## Tuning the volume per atom of ZnPtF6 (R-3) by strain along [11-20] under uniaxial stress

The task is to find the strain along [11-20] under uniaxial stress for which the volume per atom of ZnPtF6 (R-3) equals 12.48 Å³, allowing 0.01 Å³. Runs are done with PBEsol in VASP 6.6.1. The available settings are -1, -0.5, 0, +0.5 and +1 %. No runs are possible between or beyond them.

Began at -0.5 % and got 12.38 Å³. The result is too low, and stretching a crystal usually gives it more volume. Moved to 0 % accordingly, which gives 12.41 Å³. The last two runs, joined by a straight line, meet the target at roughly +1.17 %. Using +1 %, the nearest available, gives 12.48 Å³. That meets the target of 12.48 Å³ within tolerance. No further runs needed.